There are 11 point defects in crystals that contain cadmium to choose from, and the one wanted has a change in volume per atom of 2.1 %, to within 0.3 %. Its change in volume per atom is found by calculations with r2SCAN in the unnamed code, done for one candidate after another.

The table below lists the distance to the site's neighbours of each candidate, taken from earlier calculations.

| candidate | crystal structure | defect | mean distance to neighbours (Å) |
|---|---|---|---|
| CdAs2 | I4_122 | Sc-doped, cell of 24 atoms | 2.71 |
| Mg4CdTe4Se | R-3m | 25% Sb | 3.11 |
| ZnCdSi2P4 | I-4 | Sb-doped, cell of 40 atoms | 2.68 |
| Cd5Se4S | Imm2 | 25% Br | 2.90 |
| BeCdGe2P4 | I-4 | Pb-doped, cell of 40 atoms | 2.60 |
| InCd2AgS4 | I-42m | Ti-doped, cell of 40 atoms | 2.36 |
| Zn2CdHgS4 | P3m1 | Ga-doped, cell of 32 atoms | 2.39 |
| CdHg2Te2Se | P3m1 | N-doped, cell of 24 atoms | 2.21 |
| MgZnCdTe3 | P3m1 | B-doped, cell of 24 atoms | 2.45 |
| MgCdSn2O6 | R3 | In-doped, cell of 40 atoms | 2.17 |
| CdHgTeS | P-4m2 | Cl-doped, cell of 32 atoms | 2.98 |

The choice of candidates was guided by a trend seen in earlier results for point defects in crystals that contain cadmium: those with a larger distance to the site's neighbours mostly have a larger change in volume per atom.

For the first candidate, Ga-doped Zn2CdHgS4, the calculated change in volume per atom is 1.4 %. Since the result is below the target, a crystal with a larger distance to the site's neighbours is chosen next. This is B-doped MgZnCdTe3, whose distance to the site's neighbours is 2.45 Å, and it gives -2.2 %. The result for B-doped MgZnCdTe3 moved away from the target, against the rule of thumb, so the distance to the site's neighbours is not all that counts. The search goes on from here. Since the result is below the target, a crystal with a larger distance to the site's neighbours is chosen next. This is Cd5Se4S with 25% Br, whose distance to the site's neighbours is 2.90 Å, and it gives 5.8 %. The last two results give a straight line. The target lies at a distance to the site's neighbours of about 2.69 Å. Of the candidates left, Sb-doped ZnCdSi2P4 is closest (2.68 Å). It gives 2.1 %. The result is within the tolerance, which means this crystal is the answer, found after four runs.